At which pressure does the density of H4C4NO (C2/c) reach 1.619 g/cm³, within 0.010 g/cm³? I ran rVV10 calculations in the unnamed plane-wave code to find out. Calculations were possible at 0, 1.5, 3 and 4.5 GPa, and at no other settings.

Starting at 0 GPa gives 1.508 g/cm³. The value so far is too low. Since pressure raises the density, the next run goes to 3 GPa, which gives 1.708 g/cm³.

A straight line through the last two runs reaches the target at about 1.7 GPa. The nearest available setting is 1.5 GPa, which gives 1.626 g/cm³. That meets the target of 1.619 g/cm³ within the tolerance. The search is finished.